Take 12 crystals that contain manganese. We look for a longitudinal speed of sound of 5.7 km/s, with a tolerance of 0.1 km/s. We calculate one crystal after another with PET-OMat-S in UPET 0.3.1. From earlier calculations, we already know the mean nearest-neighbour distance of each candidate. Here they are.

```
candidate    structure  mean nearest-neighbour distance (Å)
Mn3GaFe3Bi       P-6m2                                2.546
Mn8N             Fm-3m                                2.048
MnFeNi3Cu3       P-4m2                                2.528
MnCo3           P4/mmm                                2.451
MnZn6             Cmmm                                2.628
MnFe3Ni2Pd2       P4mm                                2.572
MnFeNi2           P4mm                                2.484
MnFe4Co3            Pm                                2.449
Mn2FeNi           P4mm                                2.495
MnCdSe2             Cm                                2.581
ScZrMnCo          P4mm                                2.734
MnFeNi5Ir         Pmm2                                2.507
```

We can lean on earlier results for crystals that contain manganese. In those, the longitudinal speed of sound is mostly lower where the mean nearest-neighbour distance is larger. So we pick candidates with that in mind. The search begins with MnFeNi2. Its longitudinal speed of sound is 5.2 km/s. Too low. We move to MnFe4Co3, whose mean nearest-neighbour distance is smaller at 2.449 Å. That gives 5.7 km/s. This meets 5.7 km/s within the tolerance. So the search has found its crystal.